Screening of chlorine-doped crystals for a target value of maximum gap near the Fermi level

This search concerns 10 chlorine-doped crystals, of which one with a maximum gap near the Fermi level within 0.10 eV of 3.03 eV is to be found. Each candidate is evaluated separately in the unnamed plane-wave code with r2SCAN.

Values of change in volume per atom from earlier calculations are given for all candidates in the following table.

| candidate | crystal structure | defect | change in volume (%) |
|---|---|---|---|
| CdCuAgSnSe4 | I-4 | Cl-doped, cell of 40 atoms | 0.553 |
| Mg2GaCuSe4 | I-42m | Cl-doped, cell of 40 atoms | 0.953 |
| InBO3 | R-3c | Cl-doped, cell of 40 atoms | 5.298 |
| Al2O3 | R-3c | Cl-doped, cell of 40 atoms | 5.736 |
| Zn3TeSeS | P3m1 | Cl-doped, cell of 36 atoms | 2.360 |
| LuScAl2O6 | P-3m1 | Cl-doped, cell of 30 atoms | 4.406 |
| VAg3O4 | C2/c | Cl-doped, cell of 32 atoms | 4.137 |
| AgBr | wurtzite | Cl-doped, cell of 48 atoms | -0.554 |
| CoSbS | P2_13 | Cl-doped, cell of 48 atoms | 0.647 |
| MgZn5O6 | P3m1 | Cl-doped, cell of 36 atoms | 4.125 |

In earlier results for chlorine-doped crystals, the change in volume per atom and the maximum gap near the Fermi level mostly rise together: a larger change in volume per atom goes with a larger maximum gap near the Fermi level. This trend is used in selecting the next candidate. Starting with Cl-doped AgBr, a value of 1.57 eV was obtained. As the last result is too low, Cl-doped CoSbS, with a larger change in volume per atom (0.647 %), was calculated next and gave 0.78 eV. The value obtained for Cl-doped CoSbS runs counter to the rule of thumb, indicating that the change in volume per atom is not all that matters. The search is therefore continued. Being below the target, the result points to a larger change in volume per atom. For Cl-doped Zn3TeSeS (change in volume per atom 2.360 %), the calculation gave 0.64 eV. This step, with Cl-doped Zn3TeSeS, went the wrong way despite the rule of thumb, and the change in volume per atom alone clearly does not settle the matter. The search is continued. To bring the value up, the next pick had a larger change in volume per atom. It was Cl-doped InBO3, whose change in volume per atom was 5.298 %, and the result was 3.03 eV. This crystal reproduces 3.03 eV within the tolerance and is therefore the one that was looked for.